**The minimum direct gap of Ba2ZrSnO6 (Fm-3m) as a function of strain along [111] under uniaxial stress, with a search for a target value**

For Ba2ZrSnO6 (Fm-3m), I want the strain along [111] under uniaxial stress that puts the minimum direct gap at 3.88 eV, within 0.01 eV. The runs use PBE in VASP 6.6.1. Runs were possible only at -1.5, -0.75, 0, +0.75 and +1.5 %, so the answer is limited to these settings.

My first run is at 0 % and yields 3.79 eV.

Too low so far. Since a single run does not fix the direction, I run at -1.5 % as well and get 3.87 eV.

It meets the target of 3.88 eV within the tolerance, so I made no further runs.